Finding the biaxial strain in the (100) plane that gives Cd4HgSe5 (I-4m2) a set mean nearest-neighbour distance

Using LDA in SIESTA, we searched for the biaxial strain in the (100) plane giving a mean nearest-neighbour distance of 2.6404 Å for Cd4HgSe5 (I-4m2), to within 0.0010 Å. Only the settings 0, +1, +2 and +3 % were accessible to the calculations.

At 0 %, the first result was 2.6264 Å. The value was too low. Since stretching a crystal usually moves its atoms apart, the next run used +1 %, which gave 2.6329 Å. From a straight line through the last two points, the target lay at about +2.2 %. The run at +2 %, the nearest setting, gave 2.6399 Å. This was within the tolerance, and the search ended after three runs.